# Target lattice parameter b for SiCO4 (Cmmm) and the pressure that yields it

For SiCO4 (Cmmm), the pressure is changed until the lattice parameter b comes to 5.8622 Å, within 0.0200 Å. Method: rev-vdW-DF2. Program: VASP. Runs are available only at 0, 2, 4 and 8 GPa.

First run: 0 GPa, giving 6.2242 Å. The value so far is too high. Since pressure usually shortens the lattice parameters, the next setting is 2 GPa. It gives 6.1119 Å. A straight line through the last two runs reaches the target at about 6.4 GPa. The nearest setting available is 8 GPa. It gives 5.8710 Å. That is close enough to 5.8622 Å. Search done after three runs.

The runs above are collected in the following table, oldest first.

| pressure (GPa) | b (Å) |
|---|---|
| 0 | 6.2242 |
| 2 | 6.1119 |
| 8 | 5.8710 |